The task is to find, among 14 crystals of three elements, one with a mean nearest-neighbour distance of 2.528 Å to within 0.040 Å. Candidates are calculated one by one with PET-OMat-S+D3(BJ) in UPET 0.3.1.

The following table gives the known mean atomic mass of every candidate.

```
candidate,structure,mean atomic mass (u)
AgAuI2,P3m1,139.66
GaIn3Se4,P3m1,91.26
TiNiSn,half-Heusler,75.09
Ga3InN4,P-4m2,47.50
Si2GeN4,P2_1/m,26.40
Ga7Sb3As4,R3m,82.36
MgCdSe2,R3m,73.66
Ga2AsP,Cm,61.34
CsHgSb,P6_3/mmc,151.75
Ag2CO3,P2_1/m,45.96
HfPtSi,half-Heusler,133.89
AlInP2,P3m1,50.94
LiAlSe2,I-42d,47.97
Hg3SO6,P3_121,72.98
```

Earlier results for crystals of three elements show that those with a higher mean atomic mass mostly have a larger mean nearest-neighbour distance. This guides the choice of candidate. Ga2AsP is taken first. Its mean nearest-neighbour distance is 2.383 Å. With the result below the target, Hg3SO6 follows, having a mean atomic mass of 72.98 u, which is higher. Its result is 1.806 Å. The value for Hg3SO6 departs from the target rather than approaching it, so the mean atomic mass is only a partial guide. With the result below the target, HfPtSi follows, having a mean atomic mass of 133.89 u, which is higher. Its result is 2.615 Å. The value lies above the target, so GaIn3Se4, whose mean atomic mass of 91.26 u is lower, is calculated next, giving 2.619 Å. GaIn3Se4 does not follow the expected tendency: its result moves away from the target, so factors other than the mean atomic mass play a part. With the result above the target, TiNiSn follows, having a mean atomic mass of 75.09 u, which is lower. Its result is 2.542 Å. This crystal meets the target within the tolerance and is the one sought, found after five runs.